## Search across crystals that contain potassium for a given band gap

This workflow searches 11 crystals that contain potassium for a band gap of 2.81 eV, accepting results within 0.20 eV. Each candidate is calculated in turn with HSE06@PBE in GPAW. These calculations start from structures that had already been relaxed with PBE.

The table below gives the known mean atomic mass of every candidate.

\begin{tabular}{lrr}
\hline
candidate & structure & mean atomic mass (u) \\
\hline
KNbO3 & R-3 & 36.00 \\
RbK3Pd6Te8 & C2 & 103.45 \\
K3Sb & P6\_3/mmc & 59.76 \\
KZnF3 & cubic perovskite & 32.29 \\
KNaCl2 & R-3m & 33.25 \\
KSbO3 & R-3 & 41.77 \\
KTlSnF6 & P3m1 & 52.91 \\
K2ZrWCl6 & P-3m1 & 56.60 \\
K2WO4 & spinel & 46.58 \\
KBS2 & R3m & 28.51 \\
K2BiSbO6 & R3 & 50.49 \\
\hline
\end{tabular}

In earlier results for crystals that contain potassium, crystals whose mean atomic mass is higher mostly have a band gap that is smaller. This trend steers the search.

The search starts with K3Sb. Its band gap comes out at 0.90 eV.

As the value falls short of the target, a crystal with a lower mean atomic mass is chosen next. This is KSbO3, at 41.77 u, and the result is 4.24 eV.

Drawing a straight line through the two most recent results points to a mean atomic mass near 49.47 u. We therefore try K2BiSbO6 (50.49 u) and obtain 2.82 eV.

This is the crystal the search was looking for, so it ends here.